## Search across crystals that contain zirconium for a given band gap

Target: a band gap of 3.595 eV, within 0.200 eV, among 9 crystals that contain zirconium. Candidates are calculated sequentially with HSE06 in VASP. These calculations start from structures that had already been relaxed with r2SCAN.

For all candidates, the mean atomic mass is available in advance:

\begin{tabular}{lrr}
\hline
candidate & structure & mean atomic mass (u) \\
\hline
Zr3HfSe4S4 & C2 & 74.69 \\
Zr2HfTiO8 & P-1 & 44.73 \\
ZrTi3Se8 & P-4m2 & 72.22 \\
Zr2Hf2SeS7 & Cm & 70.23 \\
ZrHfSnSe6 & P3m1 & 95.81 \\
ZrSn3O8 & I-42m & 47.95 \\
Cs2ZrZn3F12 & R-3m & 43.40 \\
SrZrVPbO6 & F-43m & 53.30 \\
ZrHf2TiO8 & I-4 & 52.01 \\
\hline
\end{tabular}

For crystals that contain zirconium, earlier calculations indicate that a smaller band gap mostly accompanies a higher mean atomic mass. The candidates are ranked accordingly.

The search starts with Cs2ZrZn3F12. Its band gap comes out at 6.001 eV. Since the value is too high, SrZrVPbO6 is tried next because of its higher mean atomic mass of 53.30 u. Its result is 0.000 eV. A linear estimate from the last two results suggests a mean atomic mass of roughly 47.37 u. The nearest remaining candidate is ZrSn3O8, at 47.95 u, which yields 3.475 eV. This crystal meets the target of 3.595 eV, which concludes the search after three runs.